Searching among crystals of space group P-3m1 for a given formation energy

Which of 12 crystals of space group P-3m1 has a formation energy of -1.858 eV/atom, to within 0.030 eV/atom? The formation energy is calculated with PBE+U in VASP, one candidate at a time.

From earlier calculations, the volume per atom of each candidate is already known, as listed below.

\begin{tabular}{lr}
\hline
candidate & volume per atom (Å³) \\
\hline
Cs2Fe2Sb2O7 & 22.09 \\
CrAg2F6 & 14.75 \\
BaCrO3 & 13.06 \\
Sr3EuTa2O9 & 15.66 \\
Ca5V4NiO15 & 11.60 \\
RbFeS2O8 & 16.00 \\
V2TlMo4O17 & 15.62 \\
MnTl6Ge2F18 & 19.94 \\
K4V5O12 & 12.50 \\
Eu3In4Si6 & 24.95 \\
Ba5V3Mn2O15 & 13.56 \\
K3V2NiO8 & 15.58 \\
\hline
\end{tabular}

Among crystals of space group P-3m1, a larger volume per atom has mostly gone with a higher formation energy in earlier results, and this guides which candidate to try.

1. We begin with Sr3EuTa2O9, and its formation energy is found to be -3.361 eV/atom.
2. The result is below the target. The next candidate should have a larger volume per atom, and Eu3In4Si6, at 24.95 Å³, gives -0.189 eV/atom.
3. From a linear estimate, a volume per atom of about 20.06 Å³ should hit the target. Of the remaining crystals, MnTl6Ge2F18 is closest at 19.94 Å³, and its result is -2.470 eV/atom.
4. Drawing a straight line through the two most recent results, we expect the target near a volume per atom of 21.28 Å³. The closest remaining candidate is Cs2Fe2Sb2O7, at 22.09 Å³, which yields -1.841 eV/atom.

That matches the target of -1.858 eV/atom, so this crystal is the one sought.